## The extinction coefficient at 193 nm of crystals of three elements: looking for a match

Calculations with r2SCAN in VASP are used to identify which of 11 crystals of three elements reaches an extinction coefficient at 193 nm of 1.5, within 0.1. The candidates are treated one at a time.

The table below lists the candidates together with their band gap, as obtained in earlier calculations.

| candidate | band gap (eV) |
|---|---|
| In8AgAu (C222) | 0.00 |
| AlCuTe2 (R3m) | 0.00 |
| CuInS2 (P-4m2) | 0.35 |
| SrNbO3 (R-3c) | 0.00 |
| SrSiO3 (cubic perovskite) | 3.67 |
| AgAuSn8 (C222) | 0.00 |
| AgGaS2 (I-42d) | 1.54 |
| MgAs3P (Pc) | 0.36 |
| V2Ni5Pd5 (Pmmm) | 0.00 |
| Al6AsN5 (P31m) | 3.48 |
| FeRuSi4 (Pmma) | 0.00 |

Among crystals of three elements, previous calculations indicate that a larger band gap usually goes with a lower extinction coefficient at 193 nm. This trend informs which candidate to examine next. For Al6AsN5, the first crystal examined, the result is 1.1. Too low, then. Moving to a smaller band gap leads to AgGaS2 (1.54 eV), for which the calculation returns 1.5. The result identifies this crystal as the one sought, which concludes the search.